Search over strain along [0001] under uniaxial stress for a target minimum direct gap of Ga2AsP (R3m)

The question addressed is at which strain along [0001] under uniaxial stress the minimum direct gap of Ga2AsP (R3m) reaches 0.603 eV, within 0.020 eV. This is answered by PBE calculations in FLEUR. Calculations can be carried out only at the following settings: -1.5, 0, +1.5 and +3 %.

A first run was made at 0 %, giving 0.726 eV. As the value is too high and the direction could not yet be judged, a second run was carried out at +1.5 %. A value of 0.606 eV was obtained. The value is accepted, since it falls within the tolerance of the target. The search ends after two runs.